At what biaxial strain in the (0001) plane does Mo2Te3Se (P3m1) reach a strain normal to the plane of −1.391 %, within 0.100 %? I addressed this with a series of CHGNet 0.3.0+D3(BJ) calculations in the chgnet package. Calculations can be carried out only at the following settings: -1.5, -0.75, +0.75 and +1.5 %.

I began at +0.75 % and obtained −0.755 %. It is known that a crystal that is stretched in a plane usually gets thinner across it. As my value so far was too high, I moved to +1.5 %, where the calculation gave −1.398 %.

With this value inside the tolerance, I stopped the search after two runs in total. Between the computed settings, −1.391 % would be reached exactly at approximately +1.492 %.